Finding the share of Ir replaced by Fe that gives Ni4Ir5 (I4/mmm) the wanted volume per atom

The question is at which share of Ir replaced by Fe the volume per atom of Ni4Ir5 (I4/mmm) comes to 12.004 Å³, within 0.080 Å³. It is settled by r2SCAN calculations run in VASP 6.6.1. The settings open to us are limited to 0, 40, 60, 80 and 100 %.

A first calculation at 40 % yields 12.297 Å³. The result lies above the target, so a second run at 60 % is needed to find the direction. It gives 12.035 Å³. Target reached within the tolerance after two runs, so no further runs are needed.